## Screening of films with (11-20) faces for electron affinity

Among 12 films with (11-20) faces, a crystal with an electron affinity of 3.0 eV within 0.1 eV is sought. The electron affinity is obtained for one candidate after another from PBE0@PBE calculations in GPAW 26.7.0. The crystal structures used here had previously been relaxed with r2SCAN.

Earlier calculations provide the band gap for each candidate. These values are given in the following table.

```json
[
  {"candidate": "Al2InBP4(11-20)", "crystal structure": "P3m1", "film": "5.6 Å", "band gap (eV)": 1.764},
  {"candidate": "CaCN2(11-20)", "crystal structure": "R-3m", "film": "5.6 Å", "band gap (eV)": 4.185},
  {"candidate": "HfSiC2(11-20)", "crystal structure": "R3m", "film": "6.6 Å", "band gap (eV)": 2.268},
  {"candidate": "InAlSb2(11-20)", "crystal structure": "P3m1", "film": "8.9 Å", "band gap (eV)": 2.186},
  {"candidate": "ZnCdTe2(11-20)", "crystal structure": "P3m1", "film": "6.6 Å", "band gap (eV)": 3.373},
  {"candidate": "Cd2HgS3(11-20)", "crystal structure": "P3m1", "film": "8.3 Å", "band gap (eV)": 2.859},
  {"candidate": "Mg3Se2S(11-20)", "crystal structure": "P3m1", "film": "6.2 Å", "band gap (eV)": 4.382},
  {"candidate": "YAlO3(11-20)", "crystal structure": "R-3c", "film": "10.5 Å", "band gap (eV)": 6.535},
  {"candidate": "KInS2(11-20)", "crystal structure": "R-3m", "film": "7.9 Å", "band gap (eV)": 4.111},
  {"candidate": "Al2O3(11-20)", "crystal structure": "R3m", "film": "10.6 Å", "band gap (eV)": 5.932},
  {"candidate": "NaSnP(11-20)", "crystal structure": "P6_3mc", "film": "5.9 Å", "band gap (eV)": 2.126},
  {"candidate": "BaMgC2O6(11-20)", "crystal structure": "R-3m", "film": "7.5 Å", "band gap (eV)": 6.501}
]
```

Among films with (11-20) faces, a larger band gap has in earlier results mostly gone with a smaller electron affinity. The choice of candidates is guided accordingly. The search begins with YAlO3(11-20). Its electron affinity is calculated as 1.7 eV. With the result too low, a candidate with a smaller band gap is selected, namely CaCN2(11-20) at 4.185 eV. It yields 1.0 eV. The result for CaCN2(11-20) moved away from the target, contrary to the rule of thumb. This indicates that the band gap is not the sole factor. The search continues. To raise the result, the next crystal has a smaller band gap: Al2InBP4(11-20), at 1.764 eV. Its calculation gives 4.2 eV. Drawing a straight line through the two most recent results gives a band gap of roughly 2.672 eV. Among those left, Cd2HgS3(11-20) (2.859 eV) is nearest and yields 4.0 eV. To lower the result, the next crystal has a larger band gap: KInS2(11-20), at 4.111 eV. Its calculation gives 2.2 eV. A straight line through the last two results puts the target at a band gap of about 3.555 eV. Of the remaining candidates, ZnCdTe2(11-20) comes nearest (3.373 eV), and it gives 3.0 eV. The crystal sought has thus been found after six runs.